Find the strain along [0001] under uniaxial stress for which the Fermi velocity of MoSiC2 (P3m1) equals 3.90 ×10⁵ m/s, within 0.02 ×10⁵ m/s. The calculations use SCAN and run in GPAW. Structure relaxation was done earlier, with r2SCAN. A calculation is possible at -1.5, 0, +1.5 and +3 %, but at no other setting.

The first setting is 0 %. The value there is 3.65 ×10⁵ m/s. We are too low, but one run cannot show the way. The next run is at -1.5 %. It gives 3.48 ×10⁵ m/s. This is further from the target than before. So we go the other way, to +1.5 %. There we get 3.82 ×10⁵ m/s.

Right direction, not far enough. Next is +3 %, which gives 3.91 ×10⁵ m/s. This meets the target of 3.90 ×10⁵ m/s within the tolerance. The search took four runs. The exact target of 3.90 ×10⁵ m/s would lie at about +2.83 %, by interpolation between the runs.